Here the goal is an electron affinity of 3.3 eV, to within 0.1 eV, among 10 films that contain aluminium. I did the calculations one by one with PBEsol in VASP 6.6.1. For the structures I used PBE relaxations done in advance, with a different method from the one used here. The table below lists the band gap of every candidate, as known from earlier calculations.

| candidate | crystal structure | film | band gap (eV) |
|---|---|---|---|
| Al4C3(11-20) | R-3m | 6.7 Å | 1.4 |
| ScAlN2(110) | P4/mmm | 4.3 Å | 1.0 |
| Al2TeC(11-20) | R3m | 5.5 Å | 0.2 |
| CaAl2SiPb(11-20) | P3m1 | 8.7 Å | 0.2 |
| AlInCdO4(11-20) | R3m | 8.4 Å | 1.1 |
| AlIn4P5(11-20) | R3m | 6.2 Å | 0.7 |
| LiAlO2(11-20) | R-3m | 8.5 Å | 3.5 |
| AlN(110) | zinc blende | 7.8 Å | 2.2 |
| InAlSb2(11-20) | P3m1 | 4.5 Å | 1.5 |
| GaAlSb2(11-20) | R3m | 13.2 Å | 0.6 |

Earlier results for films that contain aluminium suggest that the electron affinity is mostly smaller when the band gap is larger. That guided my choice. I started with CaAl2SiPb(11-20), which gives 3.5 eV. This is too high, so a crystal with a larger band gap is next: GaAlSb2(11-20), with 0.6 eV. It gives 4.1 eV. That result for GaAlSb2(11-20) goes against the trend, so the band gap alone doesn't decide it. I continued from this point. Since the value is too high, the next choice is InAlSb2(11-20), whose band gap is larger at 1.5 eV. The result is 3.8 eV. With the value too high, the next candidate is AlN(110), with a larger band gap (2.2 eV). It yields 3.3 eV. So this crystal is the answer, after four runs.